The question here is which of 14 films that contain sulfur has an electron affinity of 2.53 eV, within 0.07 eV. The electron affinity is calculated with PBE in VASP, one candidate at a time. Earlier calculations give the band gap for every candidate, as listed in the following table.

```
candidate,crystal structure,film,band gap (eV)
KYS2(11-20),R-3m,4.1 Å,3.026
GaInS3(10-10),R32,5.6 Å,1.941
Rb2S3(100),Cmc2_1,11.3 Å,1.390
CaMgS2(10-10),R-3m,5.6 Å,2.092
In4SeS5(100),C2,14.6 Å,0.514
Zn3TeSeS(11-20),P3m1,4.1 Å,2.522
MgCdS2(11-20),R-3m,7.6 Å,0.927
Zn3TeS2(10-10),–,"10 Å, Te at the surface",0.838
Be3CdTe2S2(11-20),R3m,9.8 Å,1.782
MoSBr(001),F-43m,10.1 Å,0.671
Cd5Te2Se2S(11-20),R3m,6.7 Å,1.448
BaAg2S2(11-20),P-3m1,8.8 Å,1.074
MnCdS2(100),Pmn2_1,4.1 Å,1.006
ZrSO(100),P4/nmm,7.2 Å,1.849
```

Earlier results help here. Among films that contain sulfur, those whose band gap is larger mostly have an electron affinity that is smaller, and this guides the choice. For BaAg2S2(11-20), the first candidate, the result is 3.01 eV. The result is too high. Following the rule of thumb, we pick Cd5Te2Se2S(11-20), which has a larger band gap of 1.448 eV, and obtain 4.09 eV. With Cd5Te2Se2S(11-20) the result moved away from the target, so the band gap does not account for everything. Since the result is too high, we move to KYS2(11-20), whose band gap of 3.026 eV is larger. Its result is 2.31 eV. This is too low, so we turn to a crystal with a smaller band gap: CaMgS2(10-10), with 2.092 eV. It gives 2.55 eV. The result agrees with 2.53 eV within the tolerance, so this is the crystal that was sought.